## Tuning the electron affinity of Ge2SeS (single layer): a search over biaxial strain in its plane

Runs with HSE06@PBE in GPAW are used to determine the biaxial strain in its plane at which Ge2SeS (single layer) has an electron affinity of 3.29 eV, within 0.01 eV. These calculations start from structures that had already been relaxed with PBE. Runs can be carried out at 0, +1.2, +2.4 and +4.8 %, and nowhere in between.

At 0 %, the first calculation gives 3.14 eV. A value below the target from the first run, taken at an end of the range, leaves only one direction open. Next in that direction is +1.2 %, with a result of 3.19 eV. Still short of the target, though in the right direction. Going further, to +2.4 %, gives 3.29 eV. That is close enough to the target of 3.29 eV, and the search stops after three runs.

All runs described above are listed below in the order in which they were carried out.

```
strain (%)  electron affinity (eV)
0                             3.14
1.2                           3.19
2.4                           3.29
```